The task is to tune the biaxial strain in its plane for Bi2BrClO2 (single layer) until its film height is 5.613 Å, give or take 0.010 Å. Each run is a PBEsol calculation in VASP. Only -2, -1, 0, +1 and +2 % can be used as settings.

Starting at 0 % gives 5.477 Å. Too low. With one point the direction is unclear. A second run at -2 % gives 5.619 Å. The result lies within the tolerance, so the search is over. For exactly 5.613 Å, interpolation gives a setting of about -1.92 %.